A target formation energy among crystals that contain gallium

We have 12 crystals that contain gallium and want the one whose formation energy is −1.3908 eV/atom, give or take 0.0500 eV/atom. Using PET-OMAD-S in UPET, we compute the formation energy candidate by candidate. The table lists the volume per atom of each candidate, as known from earlier calculations.

| candidate | volume per atom (Å³) |
|---|---|
| Al4Ga2As5N (P3m1) | 20.817 |
| NaGaSnS4 (I-4) | 25.651 |
| GaIn2AsP2 (P3m1) | 24.544 |
| AlGa2In2As5 (R3m) | 24.966 |
| Al6GaSbN8 (Pm) | 11.354 |
| Al2Ga3InP6 (P1) | 21.038 |
| YSc2Ga2N5 (R3m) | 11.045 |
| Al2Ga (I4/mmm) | 16.458 |
| Al5GaPN5 (P3m1) | 11.770 |
| Sc2GaN3 (C2/m) | 10.608 |
| GaIn4As4N (I-4m2) | 24.120 |
| YGa (Cmcm) | 23.127 |

The choice is guided by earlier results for crystals that contain gallium, in which those with a larger volume per atom mostly have a higher formation energy. We begin with Al6GaSbN8, which gives −0.9955 eV/atom. Above the target, so we choose Sc2GaN3, whose volume per atom of 10.608 Å³ is smaller, and obtain −1.4257 eV/atom. That matches −1.3908 eV/atom within the tolerance, so this crystal is our answer.